CdTe (rock salt): finding the biaxial strain in the (111) plane that gives a chosen Fermi velocity

Which biaxial strain in the (111) plane brings the Fermi velocity of CdTe (rock salt) to 5.672 ×10⁵ m/s, within 0.009 ×10⁵ m/s? Calculations with PBEsol, carried out in FLEUR, settle this. The structures used here come from an earlier relaxation with r2SCAN. Calculations can be run only at the settings -1.5, -0.75, 0, +0.75 and +1.5 %.

The first run, at −0.75 %, gives 5.633 ×10⁵ m/s. The result lies below the target. A single run cannot reveal the trend, so the next run is at −1.5 %. The value there is 5.674 ×10⁵ m/s. The tolerance is satisfied. The search therefore ends.